# The lattice parameter a of TaC (rock salt) as a function of share of Ta replaced by Al: locating the target

For TaC (rock salt), we are looking for the share of Ta replaced by Al that gives a lattice parameter a of 4.4550 Å within 0.0010 Å. Each run is a PET-MAD-S 1.6 calculation in UPET. Runs are only possible at 0, 3.7, 6.25 and 12.5 %.

At 0 %, the starting point, the result is 4.4615 Å. A value that is too high from the very end of the range narrows things down to one side. Our next run therefore used 3.7 %, and it returned 4.4548 Å. That result falls inside the tolerance, which completes the search.